Which biaxial strain in the (001) plane yields a volume per atom of 11.719 Å³ (within 0.008 Å³) for MnFe6Co (P4/mmm)? We answer with MEAM calculations in LAMMPS 22 Jul 2025. Runs are possible at -1.5, -1, -0.5 and 0 %, and at no other setting.

At -0.5 %, the first calculation yields 11.693 Å³. The current result is too low. We use the fact that stretching a crystal usually gives it more volume and choose 0 % as the next setting. This run gives 11.735 Å³. The search ends without a match. Settings -0.5 % and 0 % lie next to each other and enclose the target 11.719 Å³, yet both miss the tolerance. We report 0 % as the closest, at 11.735 Å³, and estimate by linear interpolation that the target corresponds to about -0.19 %.